This search looks for the share of Cd replaced by Al giving Zn2Cd4Te3Se3 (Cm) a lattice parameter c of 10.3956 Å, with a tolerance of 0.0100 Å. Each run is a PET-MAD-S 1.6 calculation in UPET. Only 0, 8.33, 12.5 and 25 % are on offer as run settings.

A first calculation at 25 % comes out at 10.2095 Å.

Value too low on the first run, at the limit of the range. With only one side left to try, 8.33 % is the obvious next step. It returns 10.4395 Å.

The last two runs, joined by a straight line, point to roughly 11.5 %. Running at 12.5 %, the nearest available, gives 10.3952 Å.

That is near enough to 10.3956 Å. Search finished after three runs.

Table of runs below, listed in the order they were carried out.

<table>
<tr><th>share replaced (%)</th><th>c (Å)</th></tr>
<tr><td>25</td><td>10.2095</td></tr>
<tr><td>8.33</td><td>10.4395</td></tr>
<tr><td>12.5</td><td>10.3952</td></tr>
</table>